This section describes a search for the strain along [110] under uniaxial stress that brings the density of AlN (rock salt) to 4.26 g/cm³, within 0.01 g/cm³. All runs use HSE12 in VASP 6.6.1. Runs can be carried out at -3, -2, -1 and 0 % only.

The first run, at -3 %, gives 4.29 g/cm³. At this stage the result is too high. It is known that stretching a crystal usually lowers its density. The search therefore moves to -1 %, where the calculated value is 4.23 g/cm³. On a linear estimate from the last two runs, the target lies near -2.0 %. The closest setting available is -2 %, and the result there is 4.26 g/cm³. The result matches the target within the tolerance, and the workflow stops after three runs.